**Which of the crystals of space group P4/mmm has the Fermi velocity I was after**

I searched 12 crystals of space group P4/mmm for a Fermi velocity of 12.104 ×10⁵ m/s, with a tolerance of 0.300 ×10⁵ m/s, calculating one candidate at a time with LDA in SIESTA. Before these calculations, the geometries had already been relaxed with PBE. I started from the mean atomic mass, which is known for all candidates:

| candidate | mean atomic mass (u) |
|---|---|
| Ti2MnFe | 51.6 |
| Fe2CoPd | 69.3 |
| InAu | 155.9 |
| Fe2PdPt | 103.3 |
| TaWC2 | 97.2 |
| Al2CoNi | 42.9 |
| FeHgPt2 | 161.6 |
| Ti2AlGa | 48.1 |
| InAg | 111.3 |
| TaVC2 | 64.0 |
| Al2CoRh | 54.0 |
| ZrHfN2 | 74.4 |

Among crystals of space group P4/mmm, a higher mean atomic mass has mostly gone with a higher Fermi velocity in earlier results. I relied on that when picking candidates.

First I calculated TaVC2 and got 5.167 ×10⁵ m/s.

To bring the value up, InAu is chosen for its higher mean atomic mass (155.9 u). Result: 11.998 ×10⁵ m/s.

So this crystal is the answer, after two runs.